At which share of S replaced by Cl does the distance to the site's neighbours of TaWS4 (sheet) reach 2.618 Å, within 0.008 Å? Calculations with MACE-MPA-0 in MACE 0.3.16 answer this. No setting other than 0, 4.17, 6.25 and 12.5 % can be run.

The first run, at 6.25 %, gives 2.589 Å.

That is too low, and one run does not show which way to go, so a second run follows at 4.17 %. It gives 2.572 Å.

From a straight line through the last two runs, the estimate is 9.8 %. The run at 12.5 %, nearest to it, gives 2.614 Å.

The result is within tolerance, which ends the search after three runs.